The share of W replaced by Nb at which the lattice parameter b of WSeS (single layer) reaches 5.642 Å, within 0.020 Å, is determined from PET-MAD-S 1.6 calculations performed with UPET. The accessible settings were limited to 0, 25, 50, 75 and 100 %, and no intermediate values were considered.

At 100 %, a value of 5.954 Å is obtained. The value from the first run at an extreme setting was found to be too high, which left settings on one side only. 75 % was taken next and gave 5.874 Å. The target is estimated at roughly 3 % by a straight line through the last two points. The calculation is performed at the nearest available setting, 0 %, giving 5.638 Å. The tolerance is therefore satisfied, and the search was completed after three runs.